The question is which of 8 crystals that contain lanthanum has a net spin moment per atom equal to 0.307 μB to within 0.020 μB. Candidates are calculated one after another with r2SCAN, using GPAW 26.7.0.

Values of mean nearest-neighbour distance for all candidates are available from earlier calculations and are given in the table.

| candidate | structure | mean nearest-neighbour distance (Å) |
|---|---|---|
| LaVO3 | R-3c | 2.0808 |
| La2MnAlSe6 | Fm-3m | 2.6632 |
| LaMnO3 | cubic perovskite | 2.1181 |
| LaFeCo | Imma | 2.7424 |
| LaCrTeO6 | P-31c | 1.9859 |
| La2TiCoO6 | Fm-3m | 2.1026 |
| La2AlFeSe6 | Fm-3m | 2.6617 |
| KLaRu2O6 | Imm2 | 2.0769 |

Selection rule, valid for crystals that contain lanthanum: a larger mean nearest-neighbour distance mostly indicates a larger net spin moment per atom, according to earlier results. Candidate 1: La2AlFeSe6. Calculated net spin moment per atom: 0.487 μB. To lower the result, La2TiCoO6 is chosen, whose mean nearest-neighbour distance is smaller (2.1026 Å). Its value is 0.300 μB. With 0.300 μB, La2TiCoO6 fulfils the condition, and the search ends after two runs.